We want the mean nearest-neighbour distance of Cu2HgSiTe3Se (Cm) at 2.508 Å, within 0.001 Å, and need the biaxial strain in the (100) plane that gets us there. Method: PBEsol, program: VASP 6.6.1. The available settings are limited to 0, +1, +2 and +3 %, and the answer must be sought among these.

Run 1 at 0 % gives 2.480 Å. With the value too low and knowing that stretching a crystal usually moves its atoms apart, we step over to +1 %. That run gives 2.490 Å. From a straight line through the two latest results, the target should be near +2.8 %. At +3 %, the closest option, the result is 2.508 Å. That is within the tolerance, so the search stops here after three runs.

All runs so far, in the order we ran them:

| strain (%) | mean nearest-neighbour distance (Å) |
|---|---|
| 0 | 2.480 |
| 1 | 2.490 |
| 3 | 2.508 |